To find, among 12 crystals that contain germanium, the one with a formation energy of -1.92 eV/atom, within 0.10 eV/atom, I calculated the candidates one by one using MACE-MPA-0+D3(BJ) in MACE.

I started from the known mean atomic mass of each candidate, listed in the table below.

| candidate | mean atomic mass (u) |
|---|---|
| SiGe3O8 (C2) | 31.16 |
| GeSn3O8 (P3) | 46.40 |
| GeSnSb4Te8 (Cm) | 121.37 |
| HfGeSn2O8 (I-4m2) | 51.38 |
| ZrGeO4 (I-4m2) | 37.98 |
| NiPtRu2Ge4 (Pm) | 93.30 |
| GeSn2N4 (P2_1/m) | 52.30 |
| Ti2Pt2SiGe (R3m) | 97.77 |
| GeSnO4 (P-42_1m) | 42.56 |
| Mg4ZrGeO8 (I-4) | 27.79 |
| HfGeO4 (P2_1/m) | 52.52 |
| Cs2Ag2SiGeO6 (C2) | 56.52 |

In earlier results for crystals that contain germanium, the ones with a higher mean atomic mass mostly have a higher formation energy too, so I picked candidates with that in mind.

The search began with SiGe3O8, at -2.10 eV/atom. The value fell short, so I went on to GeSnO4, whose mean atomic mass of 42.56 u is higher. It came out at -1.88 eV/atom. That matches -1.92 eV/atom, so this crystal is the one the search was after.